**The share of K replaced by Li required for a chosen lattice parameter a in KI (rock salt)**

Target: a lattice parameter a of 6.592 Å for KI (rock salt), give or take 0.060 Å. The setting to find is the share of K replaced by Li. Calculations are done with PBE+D3(BJ) in CP2K. The available settings are 0, 25, 50, 75 and 100 %. There are no runs at any other setting.

We start at 100 %. That gives 5.888 Å. Too low at an extreme setting means the search can only move one way. The next run uses 75 % and returns 6.293 Å. A straight line through the last two runs reaches the target at about 57 %. The nearest available setting is 50 %, which gives 6.585 Å. This lies within the tolerance of the target, and the search is done.